### Search over strain along [001] under uniaxial stress for a specified transverse strain of AlCo2Mo (Heusler)

The task is to find the strain along [001] under uniaxial stress at which the transverse strain of AlCo2Mo (Heusler) reaches -1.197 %, to within 0.200 %. Calculations with LDA in the unnamed code are used to answer it. The settings that can be calculated are -3, -1.5, +1.5 and +3 %. Values in between cannot be run.

Starting at +3 %, the value obtained is -1.605 %. With the current result too low, the search moves to -1.5 %, because a crystal that is stretched in one direction usually shrinks across it. The new value is 0.728 %.

The target lies between the results at -1.5 % and +3 %, so the next run was at +1.5 %, between them. It gives -0.797 %. The search ends without a match. Settings +1.5 % and +3 % are adjacent and bracket the target of -1.197 %, yet both fall outside tolerance. +1.5 % comes closest with -0.797 %, and linear interpolation places the target at roughly +2.2 %.